**Ba2Zr3PbO9 (P4/mmm): choosing the pressure to obtain a given mean nearest-neighbour distance**

At what pressure does the mean nearest-neighbour distance of Ba2Zr3PbO9 (P4/mmm) come to 2.2490 Å, within a tolerance of 0.0020 Å? This is settled by calculations at the PET-MAD-S 1.6 level in UPET. Calculations are, however, available only at 0, 2.5, 5, 7.5 and 10 GPa, so the answer must be drawn from these settings alone.

A first calculation at 10 GPa produces 2.2203 Å. Because pressure usually brings the atoms closer together, a value that is too low indicates which side of the range to explore. The next run, at 5 GPa, yields 2.2395 Å. Drawing a straight line through the two most recent results, one expects the target at roughly 2.5 GPa. At 2.5 GPa, the nearest available setting, the value is 2.2500 Å. The result lies within the tolerance, so no further runs are needed.